For ScAl3N4 (P-43m), the aim is to find the strain along [110] under uniaxial stress at which the mean nearest-neighbour distance comes to 1.9438 Å within 0.0004 Å. Calculations with PBE, carried out in Quantum ESPRESSO 7.5, settle the matter. The calculations, however, can be carried out only at the settings -1.6, -0.8, 0, +0.8 and +1.6 %, and the answer must therefore be sought among these values.

The first run, at -1.6 %, gives 1.9397 Å. It is known that stretching a crystal usually moves its atoms apart. With the current value too low, this fixes the side on which the search must continue, and the run with 0 % returned 1.9474 Å.

A straight line through the last two runs reaches the target at about -0.75 %. The nearest available setting is -0.8 %, which gives 1.9436 Å. With this value inside the tolerance, the search comes to an end.